## Selection by band gap from crystals that contain nitrogen

Target: band gap of 1.6 eV (tolerance 0.1 eV). Candidates: 10 crystals that contain nitrogen. Method: r2SCAN, VASP, one candidate per run. All structures had been relaxed beforehand using PBE.

Mean atomic mass is already known for each candidate:

<table>
<tr><th>candidate</th><th>mean atomic mass (u)</th></tr>
<tr><td>Hf2Ta2CN3 (P-6m2)</td><td>96.61</td></tr>
<tr><td>GaInN2 (Pna2_1)</td><td>53.14</td></tr>
<tr><td>VWN2 (P6_3/mmc)</td><td>65.70</td></tr>
<tr><td>LiCNO (Cm)</td><td>12.24</td></tr>
<tr><td>Sc3InN4 (C2/m)</td><td>38.21</td></tr>
<tr><td>VAlN (P4/nmm)</td><td>30.64</td></tr>
<tr><td>NaAgN2O4 (Cm)</td><td>27.86</td></tr>
<tr><td>Al3In2BN6 (P3m1)</td><td>33.79</td></tr>
<tr><td>HfNb3N4 (Imm2)</td><td>64.15</td></tr>
<tr><td>Hf2TiCrN4 (P-3m1)</td><td>64.11</td></tr>
</table>

For crystals that contain nitrogen, earlier results indicate that the band gap is mostly smaller where the mean atomic mass is higher. Candidates are selected accordingly. First calculated: VAlN, with a band gap of 0.0 eV. Too low. Next candidate with a lower mean atomic mass: LiCNO (12.24 u), result 5.3 eV. Linear estimate from the last two results: mean atomic mass ≈ 25.09 u. Nearest remaining candidate: NaAgN2O4 (27.86 u), result 2.1 eV. The search ended without a match. Based on the results so far and the rule that guided the search, the wanted crystal should have a mean atomic mass between 27.86 u and 30.64 u. None of the untried candidates lies in that range. The closest result was that of NaAgN2O4, at 2.1 eV.